Which of 12 crystals of space group P3m1 has a maximum zone-centre phonon frequency without LO shift of 759 cm⁻¹, within 30 cm⁻¹? We calculate the maximum zone-centre phonon frequency without LO shift with LDA in Quantum ESPRESSO, one candidate at a time. Earlier calculations provide the following values of the volume per atom for the candidates.

```
candidate	volume per atom (Å³)
Al2CS	14.994
BeCd2Te2Se	27.451
TiWCN	9.825
YAlN2	13.775
LaScO3	13.151
InAlN2	12.556
In3BN4	12.716
YScInN3	12.323
InB2N3	8.463
YScGaN3	11.300
MgCd2Te2Se	30.568
YScAlN3	10.980
```

The choice follows a trend from earlier results for crystals of space group P3m1: those with a larger volume per atom mostly have a lower maximum zone-centre phonon frequency without LO shift.

The search starts with In3BN4, whose maximum zone-centre phonon frequency without LO shift comes out as 1177 cm⁻¹.

Since the value is too high, we choose MgCd2Te2Se, with a larger volume per atom of 30.568 Å³. The calculation gives 252 cm⁻¹.

Too low, so we pick a crystal with a smaller volume per atom, namely Al2CS at 14.994 Å³. It yields 745 cm⁻¹.

This crystal is therefore the one the search looks for.